Calculations with SCAN in GPAW were made for one candidate after another, to find among 9 crystals with the wurtzite structure one with a band gap of 2.84 eV within 0.30 eV.

Before the search, the volume per atom of each candidate was known from earlier calculations. The values were these.

| candidate | volume per atom (Å³) |
|---|---|
| SnC | 15.959 |
| BeO | 6.936 |
| InAs | 28.137 |
| SiC | 10.371 |
| BN | 5.861 |
| LiCl | 20.351 |
| AlP | 20.474 |
| HgTe | 34.149 |
| InP | 25.475 |

Earlier results for crystals with the wurtzite structure had shown that those with a larger volume per atom mostly had a smaller band gap. This guided the choice of candidates. The search started with BN, for which the result was 5.73 eV. Since the value was above the target, the search moved to a larger volume per atom with SnC, at 15.959 Å³, which gave 1.12 eV. A straight line through the last two results put the target at a volume per atom of about 12.191 Å³. Of the remaining candidates, SiC (10.371 Å³) came nearest and gave 2.66 eV. This crystal was the one sought, and no further candidates were examined.